The question is which of 9 crystals that contain aluminium has a volume per atom equal to 20.26 Å³ to within 0.60 Å³. Candidates are calculated one after another with PET-OMAD-S, using UPET.

The mean atomic mass of each candidate is already known and is listed below.

```
candidate,structure,mean atomic mass (u)
YSc3Al2N6,P-3m1,30.1
YAl2In2N5,I-4m2,44.3
Al2SbAs,P-3m1,62.7
Al3Ga2BN6,P3m1,26.3
Al3Sb2P,I4/mmm,59.2
AlIn5As3P3,Cm,76.6
MgAlSi,P4/nmm,26.5
AlGa2Sb4As,P-4m2,91.0
ScAlN2,Pmn2_1,25.0
```

Among crystals that contain aluminium, a higher mean atomic mass has mostly gone with a larger volume per atom in earlier results. The next candidate is chosen on this basis.

The first candidate is AlGa2Sb4As. Its volume per atom is 29.89 Å³. Since the value exceeds the target, the search moves to a lower mean atomic mass. Al3Sb2P, at 59.2 u, gives 20.75 Å³. This is the crystal that was looked for. No further candidates are examined.